Using PBEsol in ABINIT 10.8.3, we search for the pressure that gives ScTaO4 (P-4m2) a lattice parameter c of 5.03 Å, within a tolerance of 0.01 Å. Calculations can be done at 0, 3, 6 and 9 GPa and at no other settings.

Starting at 0 GPa, we obtain 5.14 Å. We are too high at the moment. Recall that pressure usually shortens the lattice parameters. Following that, we try 3 GPa next, which gives 5.10 Å.

The last two runs, joined by a straight line, point to roughly 8.2 GPa. We take 9 GPa, the nearest option, which gives 5.03 Å. This is within the tolerance, and no further runs are needed.

The table below lists all the runs described above, in the order they were made.

```
pressure (GPa)	c (Å)
0	5.14
3	5.10
9	5.03
```